The search concerns Si4GeSn3 (P3m1) and asks which biaxial strain in the (0001) plane brings its strain normal to the plane to 0.27 %, within 0.06 %. The answer is obtained from r2SCAN calculations in VASP. Calculations are available only at -1.6, -0.8, +0.8 and +1.6 %.

The search begins at −1.6 %, where the result is 0.63 %.

Because a crystal that is stretched in a plane usually gets thinner across it, a value that is too high points to +0.8 % as the next setting. This run gives −0.30 %.

A linear estimate from the last two runs places the target at about −0.67 %. The run is made at −0.8 %, the nearest available setting, and gives 0.31 %.

This lies within the tolerance, and no further runs are required.